Among 9 crystals of space group R3m, we look for one whose minimum direct gap comes to 1.15 eV, with a tolerance of 0.10 eV. We compute the minimum direct gap candidate by candidate, using PBE in ABINIT.

The table below lists the formation energy for each candidate, taken from earlier calculations.

```
candidate   formation energy (eV/atom)
CdZnS2                           -0.71
ScTaPd2Sn2                       -0.55
MgAlInO4                         -2.36
ZrTiPb2O6                        -2.36
LiGaS2                           -0.86
Mg4CdSe5                         -1.13
Al2O3                            -2.89
Pb2ClF3                          -2.06
YSc2InN4                         -1.27
```

For crystals of space group R3m, earlier results link a higher formation energy to a smaller minimum direct gap in most cases, and this guides the choice.

We start with Mg4CdSe5, whose minimum direct gap comes out at 1.63 eV. With the result above the target, we turn to a higher formation energy. The candidate LiGaS2 has a formation energy of -0.86 eV/atom and gives 1.63 eV. Because the result is too high, we move to a higher formation energy and choose ScTaPd2Sn2 (-0.55 eV/atom). Its result is 1.10 eV. This matches 1.15 eV within the tolerance, so the search ends here after three runs.